**Steering CeO2 (fluorite) towards a target mean nearest-neighbour distance through the pressure**

Calculations with SevenNet-l3i5, run in SevenNet 0.13.0, are used to find the pressure that brings the mean nearest-neighbour distance of CeO2 (fluorite) to 2.3407 Å, allowing 0.0010 Å either way. Only certain settings are open to the calculations here, namely 0, 2, 4 and 6 GPa.

At 2 GPa, the starting point, the result is 2.3572 Å. So far the value is too high. Since pressure usually brings the atoms closer together, the next setting to try is 4 GPa, which gives 2.3487 Å. A linear estimate from the last two runs points to roughly 5.9 GPa, so the next run is at 6 GPa, the nearest available, giving 2.3405 Å. That lies within the tolerance, and no further runs are needed.